Selection of a crystal by formation energy from crystals that contain calcium

The task was to identify which of 12 crystals that contain calcium has a formation energy of -2.499 eV/atom within 0.090 eV/atom. The formation energy was computed successively for individual candidates with PBEsol in VASP.

The following table gives the mean nearest-neighbour distance of the candidates, taken from earlier calculations.

```
candidate,structure,mean nearest-neighbour distance (Å)
CaIr2,cubic Laves,2.80
NaCaHfNbO6,F-43m,2.15
CaSnB2O6,R-3,1.55
Ca6Sb2AsN,Fm-3m,2.66
CaPbC2O6,R-3,1.53
CaPbO3,I4/mcm,2.21
Ca2HfSnO6,Amm2,2.09
BaCaCoWO6,F-43m,2.11
Ca4Te3Se,P-4m2,2.95
CaRuPbBiO6,F-43m,2.16
CaCr4CoO8,F-43m,1.98
SrCaH4,Pmn2_1,2.34
```

For crystals that contain calcium, earlier results indicate that the formation energy is mostly higher where the mean nearest-neighbour distance is larger. The search made use of this relation.

1. The first candidate, CaCr4CoO8, gives a formation energy of -1.947 eV/atom.
2. Since the result is too high, CaSnB2O6, whose mean nearest-neighbour distance is smaller at 1.55 Å, was calculated next, giving -2.511 eV/atom.

This agrees with the target of -2.499 eV/atom within the tolerance, so this crystal is the one sought, identified after two runs.